The lattice parameter c of AlInSbP (Pmm2) as a function of pressure: search for the target value

At which pressure does the lattice parameter c of AlInSbP (Pmm2) come to 3.119 Å, within 0.002 Å? This is answered by PBEsol calculations carried out in VASP 6.6.1. Only 0, 0.5, 1, 1.5 and 2 GPa are supported as settings for new runs.

The first run, at 0 GPa, gives 3.154 Å. It is known that pressure usually shortens the lattice parameters. With the current value too high, 1 GPa was therefore chosen next, and 3.135 Å was obtained. Linear estimation from the last two runs gives about 1.84 GPa. The run is made at 2 GPa, the closest available, with the result 3.118 Å. This result lies within the tolerance of the target value, so no further runs were made.